The question here is at which pressure the density of GaAl3N4 (P3m1) reaches 3.984 g/cm³, within 0.005 g/cm³. I answer it with calculations using CHGNet 0.3.0 in the chgnet package. For reference, the settings that can be run are 0, 1.5, 3 and 4.5 GPa. Values in between cannot be computed directly.

At 0 GPa the result is 3.945 g/cm³. The value so far is too low. Since pressure raises the density, the next run moves to 1.5 GPa, which gives 3.971 g/cm³.

That moved toward the target without reaching it. Going further, to 3 GPa, gives 3.998 g/cm³. Result: no suitable setting. 1.5 GPa and 3 GPa are adjacent, and the target of 3.984 g/cm³ falls between their values, though neither is within the tolerance. Of the two, 1.5 GPa is closer, giving 3.971 g/cm³. Linear interpolation suggests the target would be met at about 2.2 GPa.